GaInO3 (R3c): finding the biaxial strain in the (11-20) plane that gives the wanted mean nearest-neighbour distance

This page records a search for the biaxial strain in the (11-20) plane that brings the mean nearest-neighbour distance of GaInO3 (R3c) to 1.9819 Å (tolerance 0.0004 Å), using r2SCAN in VASP. I have -1.6, -0.8, 0, +0.8 and +1.6 % to choose from when setting up runs, and nothing in between.

First run: -1.6 %, result 1.9685 Å. The result so far is too low. Since stretching a crystal usually moves its atoms apart, I moved to -0.8 %, which gives 1.9747 Å. From a linear estimate over the last two runs, the target should be near +0.13 %. The nearest setting I can use is 0 %: 1.9804 Å. That step went the right way but not far enough, so I went further, to +1.6 %. It gives 1.9827 Å. The linear estimate from the last two points is about +1.04 %. I ran the closest available setting, +0.8 %, and got 1.9816 Å. The target of 1.9819 Å is met within the tolerance, and the search stops.